# Finding a suitable basal-plane lattice thermal conductivity at 300 K among crystals of space group I-4 that contain sulfur

This page records a search among 12 crystals of space group I-4 that contain sulfur for a basal-plane lattice thermal conductivity at 300 K of 6.57 W/(m K) (tolerance 0.50 W/(m K)). Each candidate was calculated individually with PBEsol as implemented in VASP. The table below gives, for each candidate, the Debye temperature obtained in earlier calculations.

```
candidate  elastic Debye temperature (K)
AlPS4                                311
Ga2CdS4                              279
LiGeBS4                              357
ZnAgPS4                              263
GaAsS4                               238
Al2CdS4                              313
ZnGa2S4                              339
InAsS4                               196
BeSO4                                527
BPS4                                 415
Ga2HgS4                              252
Al2HgS4                              276
```

Within crystals of space group I-4 that contain sulfur, the Debye temperature and the basal-plane lattice thermal conductivity at 300 K have mostly risen together in earlier results, those with a higher Debye temperature having a higher basal-plane lattice thermal conductivity at 300 K. The next candidate is chosen accordingly. The first candidate is BeSO4, whose basal-plane lattice thermal conductivity at 300 K comes out as 15.19 W/(m K). As the result exceeds the target, the search moves to a lower Debye temperature. The next candidate, LiGeBS4 (357 K), yields 7.78 W/(m K). Linear estimate from the last two results: a Debye temperature of about 329 K. The closest remaining candidate is ZnGa2S4, at 339 K. It gives 11.46 W/(m K). The result for ZnGa2S4 does not follow the expected trend and moves away from the target. The Debye temperature is therefore only a partial guide, and further candidates are considered. To lower the result, a candidate with a lower Debye temperature is needed. GaAsS4, at 238 K, gives 2.59 W/(m K). The last two results define a straight line. It reaches the target at a Debye temperature of about 283 K. Among those left, Ga2CdS4 is closest, at 279 K, and gives 6.87 W/(m K). Since the value is within the tolerance, this crystal is identified as the one sought, and no further candidates need to be examined.